The biaxial strain in the (11-20) plane at which the density of Al2GaIn3Sb6 (P3m1) reaches 5.098 g/cm³, within 0.006 g/cm³, was determined by calculations with PBEsol in CP2K. No runs can be made at settings other than -1.5, -1, -0.5 and 0 %.

The search was started at 0 %, where 5.081 g/cm³ was obtained. It is known that stretching a crystal usually lowers its density. With the current value too low, the search was therefore moved to −1 %, where 5.145 g/cm³ was found. A straight line through the last two runs reaches the target at about −0.27 %. The nearest available setting, −0.5 %, was run next and gave 5.112 g/cm³. No setting was found that meets the tolerance. The target of 5.098 g/cm³ lies between the results for the neighbouring settings −0.5 % and 0 %, but neither is close enough. The closest is −0.5 %, with 5.112 g/cm³. A straight line between the two results reaches the target at about −0.27 %.

A complete list of the runs is given below, in chronological order.

```
strain (%)  density (g/cm³)
0                     5.081
−1                    5.145
−0.5                  5.112
```